**Matching a wanted maximum gap near the Fermi level across point defects in crystals that contain sulfur**

Which of 8 point defects in crystals that contain sulfur reaches a maximum gap near the Fermi level of 0.59 eV, within 0.03 eV? To answer this, the maximum gap near the Fermi level is computed with rVV10 in the unnamed code for one candidate at a time. Each candidate's change in volume per atom has been calculated before, and the table below summarizes these results.

| candidate | crystal structure | defect | change in volume (%) |
|---|---|---|---|
| Ge8Se7S | Pm | 6.25% Ga | -0.8 |
| WS2 | P6_3/mmc | Er-doped, cell of 24 atoms | 3.7 |
| MoS2 | P6_3/mmc | Ir-doped, cell of 24 atoms | 0.6 |
| SnS2 | P6_3mc | 25% Hf | -0.6 |
| HfS2 | CdI2 type | Er-doped, cell of 27 atoms | 0.4 |
| GeSnS3 | P2_1/c | Bi-doped, cell of 40 atoms | 2.1 |
| Zr2Sn2SeS7 | P3m1 | 3.57% Br | 0.5 |
| Sb2S3 | Pnma | As-doped, cell of 40 atoms | 0.3 |

For point defects in crystals that contain sulfur, a larger change in volume per atom has mostly been found together with a smaller maximum gap near the Fermi level in earlier results. The search uses this to decide which candidate to calculate next. Starting the search, Er-doped WS2 is calculated first and gives 0.24 eV. Since the result lies below the target, a crystal with a smaller change in volume per atom is taken next: Bi-doped GeSnS3, at 2.1 %, which gives 0.52 eV. With the last result too low, Ir-doped MoS2 is chosen next for its smaller change in volume per atom of 0.6 %. Its calculation gives 0.22 eV. Here the rule of thumb fails: Ir-doped MoS2 moves the result away from the target, showing that the change in volume per atom alone does not determine it. The workflow continues with another candidate. Since the result lies below the target, a crystal with a smaller change in volume per atom is taken next: Ge8Se7S with 6.25% Ga, at -0.8 %, which gives 0.61 eV. Since the result lies within the tolerance around the target of 0.59 eV, this crystal is the one sought, and the search is complete.